Goal: a lattice parameter c of 18.547 Å (tolerance 0.080 Å) for CdCl2 (R-3m), by adjusting the share of Cl replaced by Br. Method: PBE+D3(BJ) in VASP 6.6.1. Only the settings 0, 33.3, 50, 83.3 and 100 % are open to me for calculations.

I began with a run at 100 %, which gave 18.860 Å.
I started at the end of the available range and got a value that was too high. That leaves only the settings on one side, and I continued with 50 %, which gave 18.323 Å.
The linear estimate from the two latest runs is 71 %. Taking the nearest setting, 83.3 %, I obtained 18.702 Å.
I found no setting that gives 18.547 Å within the tolerance. The settings 50 % and 83.3 % are adjacent, and their results lie on either side of the target without reaching it. Of the two, 83.3 % comes closest with 18.702 Å. Interpolating linearly, the target would be reached at about 70 %.